**Tuning the volume per atom of TaAlO4 (P-4m2) by pressure**

For TaAlO4 (P-4m2), I need the pressure that brings the volume per atom to 9.372 Å³, within 0.040 Å³. The runs use PBE in GPAW 26.7.0. The available settings are 0, 4, 8, 12 and 16 GPa, and nothing in between.

At 0 GPa the result is 10.104 Å³. So far the result is too high. I know that pressure lowers the volume per atom. That points to 4 GPa, and there I got 9.890 Å³.

Drawing a straight line through the last two results, I expect the target at about 13.7 GPa. At 12 GPa, the nearest setting, the result is 9.533 Å³. The last two points, joined by a straight line, put the target near 15.6 GPa. Closest available: 16 GPa. It gives 9.381 Å³. This is close enough to 9.372 Å³. The search ends after four runs.